## Search across phosphorus-doped crystals for a given substitution energy

Which of the 12 phosphorus-doped crystals has a substitution energy of 5.527 eV, to within 0.200 eV? The substitution energy is calculated for one candidate at a time with SevenNet-0+D3(BJ) in SevenNet 0.13.0. The candidates and their change in volume per atom, as found in earlier calculations, are as follows.

```
candidate     crystal structure                                                                defect  change in volume (%)
BiTe                      P-3m1                                             P-doped, cell of 36 atoms                 −1.54
La5YO9                       Cm                                             P-doped, cell of 30 atoms                  6.88
Al4Ga4Sb5As3                 Cm                                             P-doped, cell of 32 atoms                 −2.52
Mo4TeSe4S3                   Pm                                             P-doped, cell of 24 atoms                 −0.97
GaAs                zinc blende                                             P-doped, cell of 32 atoms                 −0.90
GaAlN2                     P3m1                                             P-doped, cell of 36 atoms                  4.10
HfZn2O4                  spinel                                             P-doped, cell of 28 atoms                  3.92
Mg6ZnCdO8                P4/mmm                                             P-doped, cell of 32 atoms                  7.92
ZrSe2                 CdI2 type  P-doped, +0.75% biaxial strain in the (0001) plane, cell of 27 atoms                 −0.26
LiNbO2                 P6_3/mmc                                             P-doped, cell of 32 atoms                  1.37
InGaZnO4                    R3m                                             P-doped, cell of 28 atoms                  4.60
MoSnS4                    P-6m2                                             P-doped, cell of 24 atoms                 −0.07
```

Earlier results for phosphorus-doped crystals show that those with a larger change in volume per atom mostly have a higher substitution energy, and this guides the choice of the next candidate.

1. First, P-doped Al4Ga4Sb5As3 is calculated, giving −0.719 eV.
2. As the value falls short of the target, a crystal with a larger change in volume per atom is chosen next. This is P-doped La5YO9, at 6.88 %, and the result is 5.604 eV.

With this result inside the tolerance, the crystal sought has been found.